In this exercise, the pressure is varied until the shortest interatomic distance of BP (zinc blende) lies within 0.010 Å of 1.898 Å. The shortest interatomic distance is calculated with LDA in the unnamed code. For this exercise, the available settings are limited to -2, -1, 0, 4.5, 22.5 and 30 GPa.

The first run, at 0 GPa, gives 1.944 Å. So far the result is too high, and it is known that pressure usually brings the atoms closer together. The search therefore continues with 22.5 GPa and obtains 1.877 Å. Since the results at 0 GPa and 22.5 GPa lie on either side of the target, 4.5 GPa is tried next and gives 1.929 Å. Since 1.898 Å lies between the results for the adjacent settings 4.5 GPa and 22.5 GPa, and neither is within the tolerance, no available setting fits. The best we can report is 22.5 GPa, giving 1.877 Å. Linear interpolation between the two suggests about 15.2 GPa.